# Searching crystals that contain gallium for a target formation energy

Among 13 crystals that contain gallium, we look for one with a formation energy of -0.47 eV/atom ± 0.03 eV/atom. Candidates are calculated one by one with r2SCAN+D3(BJ) in VASP.

Earlier calculations give the mean nearest-neighbour distance of each candidate:

```json
[
  {"candidate": "GaInSeS2", "structure": "Cmc2_1", "mean nearest-neighbour distance (Å)": 2.35},
  {"candidate": "GaInTe2", "structure": "P-6m2", "mean nearest-neighbour distance (Å)": 2.68},
  {"candidate": "Ga8Se5S3", "structure": "Cm", "mean nearest-neighbour distance (Å)": 2.38},
  {"candidate": "GaTlTeSe", "structure": "P-6m2", "mean nearest-neighbour distance (Å)": 2.63},
  {"candidate": "GaIn3S4", "structure": "Cm", "mean nearest-neighbour distance (Å)": 2.45},
  {"candidate": "GaInO3", "structure": "P6_3/mmc", "mean nearest-neighbour distance (Å)": 1.99},
  {"candidate": "Ga5InTe6", "structure": "Cm", "mean nearest-neighbour distance (Å)": 2.57},
  {"candidate": "ZnGa2S4", "structure": "I-42m", "mean nearest-neighbour distance (Å)": 2.29},
  {"candidate": "GaIn3Se3S", "structure": "Cm", "mean nearest-neighbour distance (Å)": 2.54},
  {"candidate": "GaInS2", "structure": "C2/m", "mean nearest-neighbour distance (Å)": 2.37},
  {"candidate": "Ga6Te7Se2", "structure": "C2/m", "mean nearest-neighbour distance (Å)": 2.63},
  {"candidate": "Ga3PN2", "structure": "Amm2", "mean nearest-neighbour distance (Å)": 2.01},
  {"candidate": "Ga4TeSe3", "structure": "P2/m", "mean nearest-neighbour distance (Å)": 2.47}
]
```

Earlier results for crystals that contain gallium show that those with a larger mean nearest-neighbour distance mostly have a higher formation energy. This guides the choice. We begin with GaInSeS2. Its formation energy comes out as -0.81 eV/atom. The last result is below the target, so Ga5InTe6 follows, whose mean nearest-neighbour distance of 2.57 Å is larger. It yields -0.41 eV/atom. By a linear estimate, the target corresponds to a mean nearest-neighbour distance of about 2.54 Å. The next candidate is GaIn3Se3S, nearest at 2.54 Å, which gives -0.66 eV/atom. The search is complete without a hit. Its guiding rule, applied to the results, places the mean nearest-neighbour distance of the wanted crystal between 2.54 Å and 2.57 Å. All untried candidates fall outside this window. The closest value, -0.41 eV/atom, was found for Ga5InTe6.